## Finding the pressure at which AlNi (CsCl type) reaches a target Fermi velocity

Question: at which pressure does the Fermi velocity of AlNi (CsCl type) reach 7.59 ×10⁵ m/s, within 0.01 ×10⁵ m/s? Calculations with SCAN in GPAW answer it. Runs are possible only at 0, 2.5, 5 and 10 GPa.

At 0 GPa, the first result is 7.54 ×10⁵ m/s.

The first run sits at an end of the available range, and its value is too low. This leaves settings on one side only. The next run uses 2.5 GPa and gives 7.59 ×10⁵ m/s.

The value falls within the tolerance. No further run is needed.